### Finding the share of Pt replaced by Au that gives Pt (fcc) the wanted density

I want to know at which share of Pt replaced by Au the density of Pt (fcc) comes to 20.2 g/cm³, within 0.1 g/cm³. To find out, I run LDA calculations in VASP. For this question, I am limited to 0, 12.5, 50, 75 and 100 %.

At 0 % the calculation gives 21.8 g/cm³. Since I began at an extreme setting and the value was too high, every remaining candidate lies on one side of it. I therefore move to 12.5 % and obtain 21.6 g/cm³. The change was in the right direction, though not large enough. A run further on, at 75 %, yields 20.2 g/cm³. This result lies within the tolerance of the target value, so no further run is needed.